Calculations with Tersoff in LAMMPS 22 Jul 2025 are used to find the biaxial strain in the (001) plane at which the density of SiGe5 (Imm2) comes to 4.913 g/cm³, allowing a deviation of 0.010 g/cm³. It should be understood that results can be obtained solely at -0.75, 0, +0.75 and +1.5 %.

At 0 %, the starting point, the result is 4.886 g/cm³. The next run uses -0.75 % and gives 4.934 g/cm³. This setting was chosen because the value so far was too low, and stretching a crystal usually lowers its density. For the neighbouring settings -0.75 % and 0 %, the results lie on either side of the target of 4.913 g/cm³. Neither is close enough to it. A linear estimate puts the target at about -0.42 %, and the closest of the available settings is -0.75 %, which gives 4.934 g/cm³.